# Picking out one of the crystals that contain indium by its minimum direct gap

We are looking for a crystal among 9 crystals that contain indium whose minimum direct gap is 2.99 eV to within 0.08 eV. The minimum direct gap is calculated for one candidate after another, using LDA in Quantum ESPRESSO 7.5.

For each candidate, the formation energy is known from previous calculations. These values are collected here.

```
candidate   structure  formation energy (eV/atom)
AlGa4InN6          Cm                      -0.812
ScInO3            R3c                      -2.890
Y6ScInN8         C2/m                      -1.840
VInPb2O6         Amm2                      -1.968
ScGaIn4N6        P3m1                      -0.574
Ga5InAs3P3       P3m1                      -0.300
AlInCu2O4        C2/m                      -1.818
In2Te3             Cc                      -0.243
In2CdTe4          I-4                      -0.306
```

Earlier results for crystals that contain indium show that those with a higher formation energy mostly have a smaller minimum direct gap. We used this to guide our choice of candidates. First we calculate ScGaIn4N6, which gives 0.49 eV. That lies below the target, so we move to VInPb2O6, which has a lower formation energy of -1.968 eV/atom. The calculation gives 2.46 eV. We need to bring the value up, so the next crystal should have a lower formation energy. We pick ScInO3 (-2.890 eV/atom) and get 2.96 eV. With this result the crystal meets the requirement, and the search stops.